## Finding the pressure at which WMoO6 (P4/mmm) reaches a target mean nearest-neighbour distance

At which pressure does the mean nearest-neighbour distance of WMoO6 (P4/mmm) reach 1.8949 Å, within 0.0020 Å? This question is answered by calculations with r2SCAN in VASP. Each run must use one of the following settings: 0, 4, 8 and 16 GPa.

The first run, at 0 GPa, gives 1.8988 Å. Because the current value is too high and pressure usually brings the atoms closer together, the setting is moved accordingly. The run at 8 GPa gives 1.8789 Å. The target lies between the results at 0 GPa and 8 GPa, so the next run is made at 4 GPa, between them. It gives 1.8885 Å. The results for the neighbouring settings 0 GPa and 4 GPa enclose the target of 1.8949 Å, but both miss the tolerance. Of the two, 0 GPa is closer, at 1.8988 Å. A linear fit between them suggests that the target would be met at about 1.5 GPa.